What pressure brings the volume per atom of ScAl3 (Cu3Au type) to 16.858 Å³, within 0.090 Å³? This was settled by calculations with r2SCAN, using the unnamed code. The answer has to be looked for among 0, 2.5, 5 and 10 GPa, since runs are possible at these settings only.

The first run, at 0 GPa, gave 17.058 Å³.

The run so far gave a value that is too high, and pressure lowers the volume per atom. This points towards 5 GPa, which was run next and gave 16.254 Å³.

With the target between the results at 0 GPa and 5 GPa, the run at 2.5 GPa, lying between these, was made next and gave 16.632 Å³.

The search ended without a suitable setting. The results for 0 GPa and 2.5 GPa, which are neighbours among the available settings, enclose the target of 16.858 Å³, yet both lie outside the tolerance. 0 GPa comes closest, at 17.058 Å³, and linear interpolation between the two gives about 1.2 GPa for the target.